For TaNb2 (Fmmm), the mean nearest-neighbour distance should reach 2.80 Å, give or take 0.01 Å. The setting varied is the biaxial strain in the (001) plane, and each run uses PET-MAD-S 1.6 in UPET. Runs are available only at the following settings: -2.4, -1.6, -0.8 and 0 %.

The first calculation is done at 0 % and comes out at 2.86 Å. So far the result is too high. It is known that stretching a crystal usually moves its atoms apart, which points the search toward -1.6 %. That run gives 2.82 Å.

A straight line through the last two runs reaches the target at about -2.40 %. The nearest available setting is -2.4 %, which gives 2.80 Å. That is within the tolerance of the target, so the search ends after three runs in total.